## The biaxial strain in the (010) plane required for a chosen volume per atom in Ti4CN3 (Cmmm)

In this exercise, the biaxial strain in the (010) plane is varied until the volume per atom of Ti4CN3 (Cmmm) equals 9.455 Å³ within 0.010 Å³. The values are calculated with GFN1-xTB using tblite 0.8.0. The admissible settings for a run are -0.8, 0, +0.8 and +1.6 %. No other values can be treated.

The first run, at 0 %, gives 9.373 Å³. As the value found so far is too low and stretching a crystal usually gives it more volume, the search continues with +1.6 %. The result at this setting is 9.540 Å³.

A linear estimate from the last two results places the target near +0.79 %. We therefore run at +0.8 %, the nearest setting available, and obtain 9.457 Å³. This lies within the tolerance of the target, and the search ends here after three runs.